### Finding the strain along [010] under uniaxial stress that gives TiSi2GeN4O2 (P1) a chosen volume per atom

The aim is to find the strain along [010] under uniaxial stress that gives TiSi2GeN4O2 (P1) a volume per atom of 13.42 Å³, to within 0.02 Å³. Runs with MACE-MPA-0 in MACE 0.3.16 settle the question. Runs are available only at the following settings: -2.4, -1.2, 0, +1.2 and +2.4 %.

A first run at 0 % yields 13.49 Å³. So far the result is too high. It is known that stretching a crystal usually gives it more volume, which points the search toward -2.4 %. That run gives 13.33 Å³. A straight line through the last two runs reaches the target at about -1.1 %. The nearest available setting is -1.2 %, which gives 13.41 Å³. That falls within the tolerance, which completes the search in three runs.